The strain along [0001] under uniaxial stress at which the volume per atom of Cd5Hg3SeS7 (R3m) reaches 27.409 Å³, within 0.030 Å³, is sought. It is determined by calculations with PBE in Quantum ESPRESSO. No settings other than 0, +1.5, +3 and +4.5 % are available for runs.

Starting at +1.5 %, the calculation yields 27.063 Å³. So far the value is too low. It is known that stretching a crystal usually gives it more volume, and the search is therefore moved to +3 %, where 27.228 Å³ results.

A linear estimate from the last two results places the target near +4.6 %. The closest setting available is +4.5 %, which yields 27.398 Å³. The target of 27.409 Å³ is thus reached within the tolerance, and the search ends here.

The following table lists every run mentioned in the preceding text, in the sequence in which the runs were made.

```
strain (%)  volume per atom (Å³)
1.5                       27.063
3                         27.228
4.5                       27.398
```